This section searches for the share of Mg replaced by Zn that brings the volume per atom of MgWN2 (P6_3/mmc) to 9.640 Å³, to within 0.007 Å³, using PBEsol calculations in VASP. The choice is limited to 0, 25, 50, 75 and 100 %, since these are the only settings at which runs can be made.

A first run is made at 75 %. It gives 9.750 Å³. This is too high. With only one run, the direction is not yet known, so a second run is made at 50 %. It gives 9.716 Å³. The value moved toward the target without reaching it. Going further, to 25 %, gives 9.678 Å³. That step was in the right direction but too small, and the next run is at 0 %. It yields 9.642 Å³. The result lies within the tolerance, and the search stops here.